The biaxial strain in the (100) plane at which HfSiO4 (Cmmm) reaches a desired volume per atom

This search asks which biaxial strain in the (100) plane gives HfSiO4 (Cmmm) a volume per atom of 10.27 Å³, to within 0.04 Å³. Each step is a PBE calculation in VASP 6.6.1. Each candidate setting must come from this list: -2.4, -1.2, 0, +1.2 and +2.4 %.

The search opens at 0 % with a result of 10.35 Å³. So far the result is too high, and physics points the way: stretching a crystal usually gives it more volume. The search therefore tries -2.4 % and obtains 9.99 Å³. The target lies between the results at -2.4 % and 0 %, so we try -1.2 % in between. It gives 10.17 Å³. Between -1.2 % and 0 %, which are adjacent settings, the result passes through 10.27 Å³ somewhere, but neither setting lands close enough. 0 % gets nearest, at 10.35 Å³. A straight-line estimate places the crossing at about -0.5 %.